This study searches 12 crystals that contain tin for an effective electron mass of 0.323 mₑ within 0.020 mₑ. Each candidate is evaluated in turn with PBEsol as implemented in GPAW 26.7.0. The calculations employ structures relaxed in advance with PBE.

Previously computed values of the minimum direct gap are collected for all candidates in the following table.

| candidate | minimum direct gap (eV) |
|---|---|
| HfSnO4 (P2_1/m) | 2.640 |
| KLaSn2O6 (Pmm2) | 1.630 |
| SnSiO4 (I-4) | 3.361 |
| SnSiO4 (R-3m) | 2.446 |
| GeSnO3 (C2/c) | 1.634 |
| Sr2HfSnO6 (I4/m) | 3.817 |
| GeSnO4 (P2/c) | 1.165 |
| Si2SnCO8 (C2) | 2.789 |
| SiGe2Sn3N8 (Pm) | 0.817 |
| ZrTiSn2O6 (P4mm) | 2.254 |
| Ba3ZrSn2O9 (P4/mmm) | 1.502 |
| Mg2TiSnO6 (P4mm) | 2.591 |

Previous results for crystals that contain tin reveal a positive correlation: those with a larger minimum direct gap mostly exhibit a larger effective electron mass. This informs the order of evaluation.

We begin with HfSnO4, for which the effective electron mass is 0.422 mₑ.

The result is above the target, so ZrTiSn2O6, with a smaller minimum direct gap of 2.254 eV, is calculated next and gives 0.337 mₑ.

Agreement with 0.323 mₑ is achieved within the tolerance, identifying this crystal as the one sought.